This section describes a search among 10 point defects in crystals that contain nitrogen for a change in volume per atom of 1.202 %, within a tolerance of 0.200 %. Each candidate was calculated in turn with PBE as implemented in SIESTA 5.4.2.

For each candidate, the distance to the site's neighbours is already known from earlier calculations, as listed below.

| candidate | crystal structure | defect | mean distance to neighbours (Å) |
|---|---|---|---|
| TiN | rock salt | 25% O | 2.131 |
| SrN2 | I4/mmm | O-doped, cell of 24 atoms | 1.465 |
| Ga3PN2 | P6_3mc | 8.33% C | 2.015 |
| Ti2NbCN2 | Immm | 10% P | 2.359 |
| Nb3RuN4 | P3m1 | 8.33% Sn, −0.75% biaxial strain in the (0001) plane | 2.548 |
| AlGaAsN | P3m1 | 11.1% C | 1.986 |
| ScIn3N4 | Pm-3m | 12.5% C | 2.349 |
| HfNbCN | R3m | 25% Zr | 2.297 |
| ZrTi4N5 | Immm | 20% O | 2.218 |
| Sc2InN3 | P-3m1 | O-doped, cell of 24 atoms | 2.351 |

Earlier results for point defects in crystals that contain nitrogen show that those with a larger distance to the site's neighbours mostly have a larger change in volume per atom. We use this to guide the choice of candidates. The first candidate is TiN with 25% O, whose change in volume per atom comes out as 0.462 %. Since the result is too low, we moved to a larger distance to the site's neighbours and calculated ZrTi4N5 with 20% O (2.218 Å), obtaining 0.356 %. For ZrTi4N5 with 20% O, the value moved away from the target instead of toward it. Clearly the distance to the site's neighbours is not the only factor, but the search goes on. Since the result is too low, we moved to a larger distance to the site's neighbours and calculated ScIn3N4 with 12.5% C (2.349 Å), obtaining 1.093 %. This crystal satisfies the target of 1.202 %, which ends the search.